Candidate by candidate, PBEsol+DMFT calculations in w2dynamics 1.1.5 on the bands of Quantum ESPRESSO 7.5 test 13 crystals that contain nickel for a maximum instantaneous d-shell moment within 0.04 μB of 1.30 μB. Before these calculations, r2SCAN relaxes the crystal structures. The DMFT results are for the paramagnetic state at 600 K. The table below shows the maximum lasting d-shell moment of every candidate, taken from earlier calculations.

```
candidate	structure	max. lasting moment of a d shell (μB)
Al2NiRh	Heusler	0.097
NiSiGe	P4/mmm	0.049
K2NiCl4	P4/mmm	1.833
Zr6NiGe2	P-62m	0.047
Ni4Sn2BiSb	I4/mmm	0.064
NiSiGe	P4/nmm	0.025
SrNi2O3	Cmmm	1.804
NiN	zinc blende	0.135
Ni2BC	Amm2	0.095
NiIrSn4	P4/mmm	0.033
Ni3C	R-3c	0.063
Al4Ni3Ag	Cmmm	0.041
In2Ni3Sb	P6/mmm	0.073
```

The search draws on a trend in earlier results for crystals that contain nickel. Those with a larger maximum lasting d-shell moment mostly show a larger maximum instantaneous d-shell moment.

For Ni3C, the first candidate, the calculation returns 1.05 μB.

That is too low, so we pick a crystal with a larger maximum lasting d-shell moment: NiN, with 0.135 μB. It gives 1.28 μB.

That matches the target of 1.30 μB, and the search ends after two runs.